At which biaxial strain in the (100) plane does the in-plane stress of In4Se3S (Cm) reach -2.426 GPa, within 0.300 GPa? PET-MAD-S 1.6+D3(BJ) calculations in UPET are used to find out. Runs are restricted to -3, -1.5, +1.5 and +3 %, with no intermediate settings possible.

The first run, at +1.5 %, gives 1.290 GPa. Because more stretching needs more tensile stress, a value that is too high points to -1.5 % as the next setting. That run gives -1.360 GPa. The last two runs, joined by a straight line, point to about -2.7 %. At -3 %, the nearest setting available, the result is -3.020 GPa. The search ends without a match. The results at -3 % and -1.5 %, which are neighbours among the available settings, bracket -2.426 GPa, yet both fall outside the tolerance. -3 % comes closest, at -3.020 GPa. Linear interpolation puts the target near -2.5 %.